### A crystal with a set maximum zone-centre phonon frequency without LO shift among crystals of space group Pmmm that contain hydrogen

Which of 8 crystals of space group Pmmm that contain hydrogen has a maximum zone-centre phonon frequency without LO shift of 780.31 cm⁻¹, within 30.00 cm⁻¹? Maximum zone-centre phonon frequency without LO shift is calculated one candidate at a time with PET-OMat-S in UPET 0.3.1.

Each candidate already has a calculated volume per atom, listed below.

| candidate | volume per atom (Å³) |
|---|---|
| NaZnHCl2 | 17.749 |
| Cs3NaH4 | 28.661 |
| ScCoH2 | 9.370 |
| Rb3NaH4 | 24.336 |
| ScTaH2 | 11.454 |
| ScCrH2 | 10.092 |
| ScVH2 | 10.371 |
| K3NaH4 | 20.888 |

In earlier results for crystals of space group Pmmm that contain hydrogen, the maximum zone-centre phonon frequency without LO shift is mostly lower when the volume per atom is larger. This is used to pick candidates.

1. ScCoH2 first: 1509.19 cm⁻¹.
2. To bring the result down, Rb3NaH4 was tried, having a larger volume per atom of 24.336 Å³. It gives 792.06 cm⁻¹.

This crystal meets the target of 780.31 cm⁻¹ within tolerance. Search ends.